### Finding the volume per atom that gives Hf (diamond) the wanted pressure

Our question is this: which volume per atom brings the pressure of Hf (diamond) to -0.2 GPa, to within 0.4 GPa? To find out, we run calculations with PBEsol in VASP. For this question, the runs are limited to 21.32, 28.201, 28.486, 31.076, 32.37, 33.665 and 36.255 Å³. Other settings cannot be computed here.

At 21.32 Å³, the first calculation gives 29.0 GPa.

Our result is too high, so we need to move the setting. We know that a smaller volume means a higher pressure. That points us to 31.076 Å³, which gives 1.1 GPa.

The last step went the right way but not far enough, so we go further, to 33.665 Å³. This gives -1.3 GPa.

With a straight line through the two latest results, we expect the target near 32.48 Å³. The nearest setting we have is 32.37 Å³, and there we get -0.2 GPa.

That is close enough to the target of -0.2 GPa, so the search stops here after four runs.

For an overview, the following table collects all the runs in the order they were carried out.

```
volume per atom (Å³)  pressure (GPa)
21.32                           29.0
31.076                           1.1
33.665                          -1.3
32.37                           -0.2
```